**Searching crystals of four elements for a given Young's modulus**

Among 16 crystals of four elements, I looked for one with a Young's modulus of 288.71 GPa, within 9.00 GPa, calculating one at a time with PET-OMat-S in UPET 0.3.1. For each candidate, the volume per atom is known from previous calculations:

| candidate | volume per atom (Å³) |
|---|---|
| FeCoPdRh (Pmmm) | 13.3 |
| LaCoPdSi2 (I-4m2) | 17.4 |
| Ga2InBAs4 (P3m1) | 22.6 |
| Ca3Ag3BiP2 (P-6) | 22.5 |
| Hf2Ti3CN4 (C2/m) | 10.7 |
| Ni3Pt3SiGe2 (Pm) | 13.8 |
| TiV2WO8 (C2/m) | 11.1 |
| Si6GeSnC4 (Cm) | 13.9 |
| Ti4AlCuSe8 (F-43m) | 21.6 |
| AlGa2InSb4 (P-4m2) | 31.6 |
| Ni2IrRuSi4 (Pm) | 13.2 |
| AlGa2SbP2 (P3m1) | 23.6 |
| CdSn2Te2Se (P2_1/m) | 29.9 |
| Ni2Ru2Si3Ge (Pm) | 13.3 |
| ZrTiNiSi3 (Amm2) | 15.1 |
| YScAlN3 (Cmmm) | 12.0 |

Among crystals of four elements, a larger volume per atom has mostly gone with a lower Young's modulus in earlier results. That steered which candidate I picked next.

I started with Ni2Ru2Si3Ge, which gave 211.19 GPa.

With the result too low, Hf2Ti3CN4 came next because of its smaller volume per atom (10.7 Å³). It gave 375.67 GPa.

A linear estimate from the last two results gives a volume per atom of about 12.1 Å³. The nearest candidate still left was YScAlN3 (12.0 Å³), which gave 294.62 GPa.

This one fits, and the search ended after three runs.